The aim is to find the pressure at which H3SeC4 (P2_1/c) has a band gap of 3.248 eV, within 0.020 eV. Each run is an HSE06+D3 calculation in VASP 6.6.1. Only 0, 1, 2, 3 and 4 GPa are possible as settings for the runs.

At 4 GPa, the first value is 2.920 eV.

The first run used a setting at one end of the range, and its result was too low. Only settings on one side of it remain. The next run uses 3 GPa and gives 2.986 eV.

A straight line through the last two points crosses the target at about -1.0 GPa. Of the available settings, 0 GPa is nearest. It gives 3.250 eV.

This is within the tolerance. The search is complete.